Which crystal to pick among crystals of four elements for a target maximum zone-centre phonon frequency without LO shift

This entry follows a search among 8 crystals of four elements for a maximum zone-centre phonon frequency without LO shift of 154.3 cm⁻¹, to within 20.0 cm⁻¹. Each candidate was calculated in turn with PET-OMAD-S in UPET. Previous calculations already provide the mean nearest-neighbour distance for all candidates. They are collected in the table.

| candidate | structure | mean nearest-neighbour distance (Å) |
|---|---|---|
| GaIn4SbAs4 | R3m | 2.6023 |
| Pb4Te2SeS | C2/m | 3.0488 |
| Zn5CdTe3S3 | P3m1 | 2.4401 |
| Ga4SbAs2P | R3m | 2.4408 |
| Sc6AlB2Sb | P4/mmm | 2.4769 |
| YSc6InN8 | Cmmm | 2.2373 |
| Ba2TaInO6 | P4/mmm | 2.1762 |
| GaTlTeSe | Fmmm | 2.7093 |

For crystals of four elements, previous calculations suggest a simple rule: where the mean nearest-neighbour distance is larger, the maximum zone-centre phonon frequency without LO shift is mostly lower. The next candidate is picked accordingly.

First in line is Ba2TaInO6. Its maximum zone-centre phonon frequency without LO shift is 739.9 cm⁻¹.

Since the value is too high, the next candidate should have a larger mean nearest-neighbour distance. That is Pb4Te2SeS, at 3.0488 Å, and it yields 162.2 cm⁻¹.

That matches the target of 154.3 cm⁻¹, and the search ends with this crystal.